**Tuning the biaxial strain in the (11-20) plane to reach a chosen density in GaInO3 (R32)**

The goal is a density of 6.961 g/cm³ for GaInO3 (R32), within 0.006 g/cm³. We look for the biaxial strain in the (11-20) plane that gives it. The runs use PET-OMAD-S in UPET. Nothing between the listed points is computed. The available settings are -1.5, -1, -0.5 and 0 %.

First try: -1.5 %. That gives 7.005 g/cm³.

The value came out too high. What we know is that stretching a crystal usually lowers its density. So -0.5 % is the sensible next step. It gives 6.926 g/cm³.

Draw a straight line through the last two runs. It hits the target at about -0.94 %. The nearest setting we can use is -1 %, and it gives 6.964 g/cm³.

That result falls inside the tolerance. The search ends here, with three runs in total.